## On the pressure required for a prescribed maximum atomic spin moment of NbCrSiC (R3m)

Calculations with PBEsol in VASP are used to find the pressure at which the maximum atomic spin moment of NbCrSiC (R3m) is 0.06 μB, within 0.01 μB. Calculations can be carried out only at 0, 1.5, 3 and 4.5 GPa.

A first calculation at 0 GPa gives 0.33 μB. The search began at an extreme of the available settings. The value obtained there was too high, which leaves only settings on one side. Of these, 1.5 GPa is taken next and gives 0.27 μB. The change was in the right direction but insufficient, so the next run is made further on, at 4.5 GPa. It yields 0.06 μB. This value meets the target of 0.06 μB within the tolerance, and no further run is needed.